## Using the strain along [100] under uniaxial stress to reach a given density for SrO2 (I4/mmm)

Using the unnamed code with r2SCAN+SOC, we search for the strain along [100] under uniaxial stress at which the density of SrO2 (I4/mmm) equals 4.71 g/cm³ within 0.01 g/cm³. Calculations can only be run at the following settings: -2, -1, 0, +1 and +2 %.

Starting at 0 %, we obtain 4.76 g/cm³.
The value so far is too high. Since stretching a crystal usually lowers its density, the next setting should be +2 %, which gives 4.71 g/cm³.
That is within the tolerance, so the search finishes after two runs.